Matching a required c-axis lattice thermal conductivity at 300 K among crystals with the wurtzite structure

The task is to find, among 10 crystals with the wurtzite structure, one with a c-axis lattice thermal conductivity at 300 K of 107 W/(m K) within 20 W/(m K). Candidates are calculated one by one with PET-MAD-S 1.6+D3(BJ) in UPET 0.3.1.

The mean atomic mass of the candidates, known in advance, is listed below.

```
candidate  mean atomic mass (u)
CdS                       72.23
GaP                       50.35
InP                       72.90
CdSe                      95.69
BP                        20.89
AlP                       28.98
MgTe                      75.95
SiC                       20.05
ZnTe                      96.49
SiSn                      73.40
```

Earlier results for crystals with the wurtzite structure show that those with a higher mean atomic mass mostly have a lower c-axis lattice thermal conductivity at 300 K. This guides the choice among the candidates. Starting with InP, the result is 65 W/(m K). Too low, so the search moves to a lower mean atomic mass. The choice is GaP, with 50.35 u, which gives 103 W/(m K). Its result meets the target of 107 W/(m K) within the tolerance, and the search among the crystals ends.